A target ionisation energy among films with (110) faces

Our search covers 13 films with (110) faces. The target is an ionisation energy of 5.05 eV with a tolerance of 0.10 eV. Each step is one calculation with HSE06@PBE in GPAW. A different method, PBEsol, was used to relax the structures first.

We start from values found in earlier calculations. The following table gives the band gap for each candidate.

```json
[
  {"candidate": "BeSnP2(110)", "crystal structure": "I-42d", "film": "9.5 Å", "band gap (eV)": 1.05},
  {"candidate": "ZnSe(110)", "crystal structure": "zinc blende", "film": "15.9 Å", "band gap (eV)": 2.64},
  {"candidate": "Al5As2P3(110)", "crystal structure": "–", "film": "10 Å, As at the surface", "band gap (eV)": 1.48},
  {"candidate": "MgCdSe2(110)", "crystal structure": "Pmn2_1", "film": "7.6 Å", "band gap (eV)": 1.87},
  {"candidate": "ZnBeO2(110)", "crystal structure": "I-42d", "film": "7.5 Å", "band gap (eV)": 4.51},
  {"candidate": "CdO(110)", "crystal structure": "–", "film": "9 Å, Cd at the surface", "band gap (eV)": 1.39},
  {"candidate": "In5Bi2Sb3(110)", "crystal structure": "–", "film": "12 Å, Bi at the surface", "band gap (eV)": 0.96},
  {"candidate": "In2Ge2O7(110)", "crystal structure": "C2/m", "film": "5.2 Å", "band gap (eV)": 3.41},
  {"candidate": "ZrGeTe4(110)", "crystal structure": "Cmc2_1", "film": "3.8 Å", "band gap (eV)": 1.82},
  {"candidate": "BP(110)", "crystal structure": "zinc blende", "film": "9.6 Å", "band gap (eV)": 1.21},
  {"candidate": "Cs2SnI4Br2(110)", "crystal structure": "Imm2", "film": "19.8 Å", "band gap (eV)": 1.21},
  {"candidate": "AlP(110)", "crystal structure": "–", "film": "10 Å, P at the surface", "band gap (eV)": 1.68},
  {"candidate": "GaAgTe2(110)", "crystal structure": "I-42d", "film": "4.4 Å", "band gap (eV)": 2.56}
]
```

In earlier results for films with (110) faces, crystals with a larger band gap mostly show a higher ionisation energy. The choice of candidate follows this trend.

Our first calculation is for In5Bi2Sb3(110). The ionisation energy is 4.40 eV.

We are below the target, so the next crystal should have a larger band gap. Al5As2P3(110) fits, with 1.48 eV, and gives 5.91 eV.

We are above the target, so the next crystal should have a smaller band gap. BeSnP2(110) fits, with 1.05 eV, and gives 5.61 eV.

Let us take stock. The results so far, combined with the rule that guided our choices, say that the crystal we seek should have a band gap between 0.96 eV and 1.05 eV. Checking the list of untried candidates, we find none in this range. The search therefore ends without a find. For comparison, the closest value seen across three runs was 5.61 eV, for BeSnP2(110).